This search looks for the strain along [0001] under uniaxial stress that brings the minimum direct gap of CdSnPb2Se4 (R3m) to 0.52 eV (tolerance 0.01 eV). Calculations use DD-PBE0 in the unnamed plane-wave code. The crystal structures were relaxed beforehand with HSE06. The available settings are limited to -1.6, -0.8, 0, +0.8 and +1.6 %, and the answer must be sought among these.

First run at 0 %: 0.48 eV. Too low so far. To see which direction helps, a second run at +0.8 %: 0.52 eV. +0.8 % does it, with 0.52 eV. That is two runs in total.